The task was to identify, among 13 crystals that contain bismuth, a crystal with a volume per atom of 16.861 Å³ ± 0.700 Å³. I calculated candidates one by one using MACE-MPA-0 in MACE 0.3.16.

Known mean atomic mass of the candidates:

<table>
<tr><th>candidate</th><th>structure</th><th>mean atomic mass (u)</th></tr>
<tr><td>La2AlBiO6</td><td>P-6m2</td><td>61</td></tr>
<tr><td>Bi2O5</td><td>Cmmm</td><td>71</td></tr>
<tr><td>Ge2Bi2S5</td><td>Cm</td><td>80</td></tr>
<tr><td>TaPb2BiO6</td><td>Amm2</td><td>90</td></tr>
<tr><td>Y2BiO2</td><td>I4/mmm</td><td>84</td></tr>
<tr><td>Ba2NbBiO6</td><td>P4/mmm</td><td>67</td></tr>
<tr><td>Al4Bi2SbAs</td><td>P-4m2</td><td>90</td></tr>
<tr><td>Bi2Se2O</td><td>P4/nmm</td><td>118</td></tr>
<tr><td>AlGaBiAs</td><td>I2_12_12_1</td><td>95</td></tr>
<tr><td>CrMoBiSb3</td><td>Pm</td><td>120</td></tr>
<tr><td>Bi3Sb</td><td>Cm</td><td>187</td></tr>
<tr><td>CuAuSn6Bi2</td><td>C2</td><td>139</td></tr>
<tr><td>Ge2BiSbTe5</td><td>Cm</td><td>124</td></tr>
</table>

I guide the choice by a trend seen in earlier results for crystals that contain bismuth: those with a higher mean atomic mass mostly have a larger volume per atom.

I began with TaPb2BiO6, whose volume per atom I calculated as 17.571 Å³. The result is above the target. Next came Ge2Bi2S5, with a lower mean atomic mass of 80 u, which gave 26.046 Å³. Against the rule of thumb, Ge2Bi2S5 moved away from the target. Since the mean atomic mass does not decide everything, I carried on. Since the value exceeds the target, I took La2AlBiO6, whose mean atomic mass is lower at 61 u. The result was 16.039 Å³. From a straight line through the last two results, the target lies at a mean atomic mass of about 63 u. The run for Ba2NbBiO6, the nearest remaining candidate at 67 u, gave 16.379 Å³. With this result inside the tolerance, I have found the crystal, after four runs.